### Searching crystals that contain germanium for a target volume per atom

The aim here is to find, among 11 crystals that contain germanium, one with a volume per atom of 13.9 Å³ to within 0.2 Å³. Each candidate gets its own PBE calculation in Quantum ESPRESSO, one after the other.

Below is the mean atomic mass for every candidate, known before the search starts.

```
candidate	mean atomic mass (u)
GeNi2O4 (I-42m)	36
YNi2Ge2 (I4/mmm)	70
Ge2SnN4 (Imma)	46
MgCdGe2O6 (R3)	38
Co2NiGe (Heusler)	62
TiCoGe (P-62m)	60
HfSiGeN4 (Cm)	48
AuRhGe2 (Pmn2_1)	111
Si4GePbN8 (I-4)	36
Al2SiGeO7 (Cm)	24
LiSiGeN3 (Cm)	25
```

Earlier results for crystals that contain germanium show that those with a higher mean atomic mass mostly have a larger volume per atom. We use this to guide the choice.

Starting with GeNi2O4, we get a volume per atom of 13.2 Å³.

To bring the value up to the target, we chose a crystal with a higher mean atomic mass, namely Ge2SnN4 at 46 u. The result is 11.4 Å³.

The result for Ge2SnN4 moved away from the target, against the rule of thumb, so the mean atomic mass is not all that matters. We carry on with the search. To bring the value up to the target, we chose a crystal with a higher mean atomic mass, namely YNi2Ge2 at 70 u. The result is 16.3 Å³.

The straight line through the last two results reaches the target at a mean atomic mass of about 58 u, so TiCoGe, with 60 u, is next. It comes out at 13.8 Å³.

This is the one we were looking for, found after four runs.